**Matching a target band gap within crystals that contain oxygen**

I search 9 crystals that contain oxygen for a band gap of 1.82 eV, within 0.20 eV, calculating each candidate in turn with revPBE+D3(BJ) in CP2K. I took the structures from an earlier relaxation with PBE.

The mean atomic mass of all candidates is known beforehand. It is given in the following table.

| candidate | structure | mean atomic mass (u) |
|---|---|---|
| Al3As2PO12 | C2 | 25.2 |
| Sn3PbO8 | Cmmm | 57.6 |
| SiO2 | C2 | 20.0 |
| GeC2O6 | C222 | 21.4 |
| SrCdTeO | Cmcm | 85.9 |
| SrHgTeO | Cmcm | 108.0 |
| GaInCu2O4 | P-3m1 | 47.0 |
| LiGaSn2O6 | R3 | 41.0 |
| Si2GeO6 | C222 | 25.0 |

Earlier results for crystals that contain oxygen show that those with a higher mean atomic mass mostly have a smaller value of band gap. I use this to choose the next candidate.

1. The first candidate is SiO2, with a band gap of 6.89 eV.
2. Too high, so I move to a higher mean atomic mass and pick SrCdTeO (85.9 u). The result is 0.36 eV.
3. The result is below the target. Next is Sn3PbO8, with a lower mean atomic mass of 57.6 u, which gives 0.00 eV.
4. The result for Sn3PbO8 moved away from the target, against the rule of thumb, so the mean atomic mass is not all that counts. I continue the search. Because the result is too low, a candidate with a lower mean atomic mass followed, namely LiGaSn2O6 with 41.0 u. The calculated value is 1.89 eV.

That matches the target of 1.82 eV within the tolerance, and I stop after four runs.